Among 12 crystals of space group C2, I am looking for one with a band gap of 4.62 eV, within 0.20 eV. I calculate the band gap one candidate at a time with r2SCAN in the unnamed plane-wave code. The candidates are listed below with their known values of mean atomic mass.

| candidate | mean atomic mass (u) |
|---|---|
| Zn2Si2AsP3 | 44 |
| Li2Al2SeS3 | 30 |
| AgAuPb3 | 185 |
| Ni5PdC2 | 53 |
| Cu4PdSn | 80 |
| Sn4Se7S | 88 |
| Mg4CdHg5Te10 | 124 |
| BeCu2GeTe2Se2 | 78 |
| Li4TiCO6 | 15 |
| TaSi5Ge6 | 63 |
| TiC3O8 | 18 |
| ZrNiSi2Ge2 | 59 |

Earlier results for crystals of space group C2 indicate that the band gap tends to be smaller when the mean atomic mass is higher, so I chose candidates with this in mind. Starting with Zn2Si2AsP3, I get 1.49 eV for the band gap. The value is too low. So the next pick is TiC3O8, whose mean atomic mass is lower, at 18 u. It gives 2.99 eV. Since the result is too low, I moved to Li4TiCO6, whose mean atomic mass is lower at 15 u. The result is 4.67 eV. That result, 4.67 eV for Li4TiCO6, is close enough to 4.62 eV, and the search ends here after three runs.